### Tuning the maximum zone-centre phonon frequency without LO shift of KNaI2 (R-3m) by varying the biaxial strain in the (0001) plane

The aim was a maximum zone-centre phonon frequency without LO shift of 160.9 cm⁻¹ for KNaI2 (R-3m), within 1.0 cm⁻¹, by varying the biaxial strain in the (0001) plane. Calculations used PET-MAD-S 1.6 in UPET. Only -3, -1.5, 0, +1.5 and +3 % are available as settings for the runs.

The run at 0 % gives 151.5 cm⁻¹. This is too low. To find the direction, we made a second run at +1.5 %, which gives 146.6 cm⁻¹. The linear estimate is -2.9 %. The nearest setting we can use is -3 %. It gives 160.9 cm⁻¹. The result is close enough to 160.9 cm⁻¹, so no further runs were needed.